We look for the share of Zr replaced by Ti at which ZrO2 (P4_2/nmc) has a density of 5.87 g/cm³. A deviation of up to 0.08 g/cm³ is accepted. The calculations use PBE in VASP. Calculations are available only at 0, 25, 50, 75 and 100 %.

We begin with a run at 50 %. This gives 5.11 g/cm³. This is too low. With one run, the right direction is unknown. The second run uses 0 %. Its result is 5.91 g/cm³. The search is complete. At 0 % the result is 5.91 g/cm³, close enough to 5.87 g/cm³. If we interpolate between the runs, exactly 5.87 g/cm³ corresponds to about 2.5 %.